This section searches 12 crystals of space group R-3m for a volume per atom of 26.9 Å³ within 0.6 Å³. Each candidate is calculated in turn with r2SCAN+D3(BJ) in the unnamed code.

We start from the known mean atomic mass of the candidates, listed below.

```
candidate  mean atomic mass (u)
ZrO2                      41.07
Bi2Te2Se                 150.43
ZrSe2                     83.06
KYS2                      48.03
As2Te3                   106.53
HfSe2                    112.14
ScAgO2                    46.21
AlGaAg2O4                 47.06
TiSe2                     68.60
Li5NCl2                   14.95
Bi8S9                    115.32
LiCuCl2                   35.35
```

Earlier results establish a rule that holds for crystals of space group R-3m: the mean atomic mass and the volume per atom mostly rise together. This rule steers the search.

1. The search starts at HfSe2, whose volume per atom is 25.8 Å³.
2. To bring the result up, we take a crystal with a higher mean atomic mass, namely Bi8S9 at 115.32 u. Its result is 27.1 Å³.

This crystal is the one the search looks for, so it ends here.